How to find the pressure that gives Al2O3 (R-3c) a wanted change in volume per atom

Here we search for the pressure that gives Al2O3 (R-3c) a change in volume per atom of -1.024 %, with a tolerance of 0.080 %, by running rigid-ion Morse calculations in LAMMPS 22 Jul 2025. Runs are available at 1.5, 3, 4.5 and 6 GPa and at no other settings.

A first calculation at 1.5 GPa yields -0.538 %. The value from the first run, made at the end of the range, is too high. The remaining settings all lie on one side, so 4.5 GPa comes next. It yields -1.571 %.

A linear estimate from the last two runs points to about 2.9 GPa. The nearest setting available is 3 GPa, and there the result is -1.062 %. We are now close enough to the target of -1.024 %, and the search is complete after three runs.